How the strain along [010] under uniaxial stress can bring Al3Ga3As2P4 (Pmm2) to a wanted minimum direct gap

The aim of this part is to find the strain along [010] under uniaxial stress at which the minimum direct gap of Al3Ga3As2P4 (Pmm2) reaches 1.33 eV, to within 0.01 eV, using PBEsol+D3(BJ) calculations in SIESTA 5.4.2. These calculations start from crystal structures which had been relaxed with PBE beforehand. Only the settings -1, 0, +1 and +2 % were available for the runs.

Starting at 0 %, the calculation returns 1.45 eV.
This value is higher than the target, and to find out which way to go a second run was made at +1 %, which gives 1.33 eV.
That is within the tolerance, so this run concluded the search.